**A target c-axis Drude plasma energy among crystals that contain cadmium**

We're looking among 13 crystals that contain cadmium for one with a c-axis Drude plasma energy of 6.7 eV, give or take 0.2 eV. Each candidate is calculated with PBEsol in the unnamed plane-wave code, one after the other. So before starting, here is the volume per atom of each candidate, as found in earlier calculations.

| candidate | volume per atom (Å³) |
|---|---|
| Zn2CdSb2 (P-3m1) | 23.3 |
| CdAg2Au (P-3m1) | 17.4 |
| LuCdGe (P6_3mc) | 20.4 |
| CdPd (WC type) | 16.7 |
| CdAg2 (R-3m) | 17.6 |
| Ti2Cd (I4/mmm) | 17.6 |
| SrCdGe (P-6m2) | 27.0 |
| LiCd2P2 (I4/mmm) | 20.4 |
| LaCdGe (P6_3mc) | 24.7 |
| LaCd2Ge2 (P-3m1) | 24.1 |
| HfCd3 (I4/mmm) | 20.4 |
| CdCuSi (P6_3/mmc) | 16.4 |
| CdSi2 (CdI2 type) | 19.2 |

For crystals that contain cadmium, the volume per atom and the c-axis Drude plasma energy have mostly moved in opposite directions in earlier results: a larger volume per atom, a lower c-axis Drude plasma energy. That tells us where to look next.

1. For the first run we take SrCdGe and get 2.8 eV.
2. Since that's too low, we look for a smaller volume per atom. For LuCdGe the volume per atom is 20.4 Å³, and the result is 4.6 eV.
3. The value is below the target, so we move to CdAg2Au, with its smaller volume per atom of 17.4 Å³. It gives 7.9 eV.
4. If we draw a straight line through the last two points, the target sits at a volume per atom near 18.5 Å³. The closest remaining candidate is CdSi2, at 19.2 Å³, which gives 6.8 eV.

That meets the target of 6.7 eV within the tolerance, so this crystal is the answer. The search took four runs.